The question here is which of 14 crystals that contain hydrogen has an effective hole mass of 1.06 mₑ, within 0.20 mₑ, with the effective hole mass calculated for one candidate at a time at the PBEsol level in Quantum ESPRESSO.

For each of the candidates, the minimum direct gap has already been calculated in earlier work, and these values are collected in the table below.

| candidate | structure | minimum direct gap (eV) |
|---|---|---|
| Rb4HCl3 | P4/mmm | 3.449 |
| Na2TeH2O | Pm | 1.452 |
| CaHF | half-Heusler | 4.955 |
| Na2ScH4ClO4 | P4/nmm | 4.476 |
| BaSrH4 | P4/mmm | 0.781 |
| V2AgHO6 | R3 | 1.079 |
| Na2GaH4ClO4 | P4/nmm | 4.119 |
| LiTaNbHO6 | R3 | 3.268 |
| CaH12Br2O6 | P321 | 4.152 |
| ScHF2 | P4/mmm | 2.936 |
| Zn2PHO5 | P-1 | 3.444 |
| Sr5As3H | P6_3/mcm | 0.606 |
| IrHS2 | R3m | 1.364 |
| SrAlSiH | P3m1 | 1.294 |

For crystals that contain hydrogen, earlier results show that the minimum direct gap and the effective hole mass mostly rise together, with a larger minimum direct gap usually coinciding with a larger effective hole mass, and the search made use of this.

Calculated first, SrAlSiH has an effective hole mass of 0.50 mₑ. Because the last value is too low, Na2TeH2O is chosen next for its larger minimum direct gap of 1.452 eV, yielding 1.05 mₑ. This crystal is therefore the one that was sought, and the search ended there.